# Searching crystals that contain sulfur for a given band gap

We have 11 crystals that contain sulfur, and we want the one whose band gap comes to 3.114 eV, give or take 0.100 eV. Each candidate gets its own mBJ calculation in VASP. Before any of this, the structures had already been relaxed with r2SCAN. We don't have to calculate the mean atomic mass. It is already known for all candidates:

| candidate | structure | mean atomic mass (u) |
|---|---|---|
| ZnCd5S6 | C2/m | 68.32 |
| NaLiY2S4 | P1 | 42.00 |
| GaSbTeS2 | Imm2 | 76.64 |
| Zn4CdS5 | R3m | 53.42 |
| AgGaS2 | I-42d | 60.43 |
| TlBiS2 | R-3m | 119.37 |
| Ge2TeS | P4/mmm | 76.23 |
| MgS | P6_3mc | 28.18 |
| Ga2CdS4 | I-4 | 54.30 |
| Cd2SeS | P-6m2 | 83.96 |
| AlAgTeS | C2 | 73.63 |

We can use a trend from earlier results: among crystals that contain sulfur, when the mean atomic mass goes up, the band gap mostly goes down. So when the band gap should be smaller, we pick a candidate whose mean atomic mass is higher.

Starting with ZnCd5S6, the band gap is 1.780 eV. With the value below the target, Zn4CdS5 is tried next for its lower mean atomic mass of 53.42 u. The result is 3.094 eV. That matches the target of 3.114 eV, and we can stop after two runs.